The aim is to find the biaxial strain in the (111) plane at which Sn (diamond) has a mean nearest-neighbour distance of 2.8454 Å within 0.0010 Å, using mBEEF calculations in VASP 6.6.1. Runs are available only at -1, 0, +1 and +2 %.

The first run, at 0 %, gives 2.8390 Å.

The last result is too low. Given that stretching a crystal usually moves its atoms apart, the search continues with +1 %. The result there is 2.8460 Å.

This is within the tolerance, and the search ends.

Between the runs, the interpolated setting for exactly 2.8454 Å is about +0.91 %.